We want the biaxial strain in the (111) plane at which CeN (rock salt) has a density of states near the Fermi level of 1.21 states/eV per atom. A tolerance of 0.01 states/eV per atom is allowed. The runs use LAK in VASP 6.6.1. Runs are possible only at -1, -0.5, 0, +0.5 and +1 %.

The first run is at 0 %. It gives 1.23 states/eV per atom. That is above the target. A single run cannot tell the direction, so we also try -1 %. It gives 1.19 states/eV per atom. Draw a straight line through the last two points. It hits the target near -0.50 %. The next run is at -0.5 % and gives 1.21 states/eV per atom. The tolerance is met, and no further run is needed.